For 12 crystals that contain titanium I look for a mean nearest-neighbour distance of 2.4999 Å, allowing 0.0100 Å. The mean nearest-neighbour distance is calculated in GPAW 26.7.0 with PBE+D3(BJ), one candidate after another. Each candidate's mean atomic mass is given below. These values are known before the search starts.

\begin{tabular}{lrr}
\hline
candidate & structure & mean atomic mass (u) \\
\hline
TiSn4SeS9 & P3m1 & 59 \\
TiS2 & CdI2 type & 37 \\
TiTaTe4 & P-3m1 & 123 \\
Ti2TeSe2S & Cm & 69 \\
TiPtSe2S2 & P3m1 & 78 \\
TiSnS4 & P-3m1 & 49 \\
TiV3Se4S4 & P-6m2 & 54 \\
Ti3SnN4Cl4 & Cmm2 & 38 \\
Ti2Br3Cl3 & Pm & 55 \\
TiSn2Se6 & P-3m1 & 84 \\
TiIrBr6 & C2 & 90 \\
TiMoTe4 & Pmn2\_1 & 109 \\
\hline
\end{tabular}

The choice is guided by a trend seen earlier for crystals that contain titanium. Where the mean atomic mass is higher, the mean nearest-neighbour distance is mostly larger as well.

I start with TiS2 and obtain 2.4103 Å. That is too low, so I turn to a crystal with a higher mean atomic mass: Ti2Br3Cl3, whose mean atomic mass is 55 u. It gives 2.4599 Å. On a straight line through the last two results the target lies at a mean atomic mass of about 70 u, so I go to Ti2TeSe2S, which comes nearest among the rest at 69 u. It yields 2.5084 Å. So Ti2TeSe2S is the answer, with 2.5084 Å, found in three runs.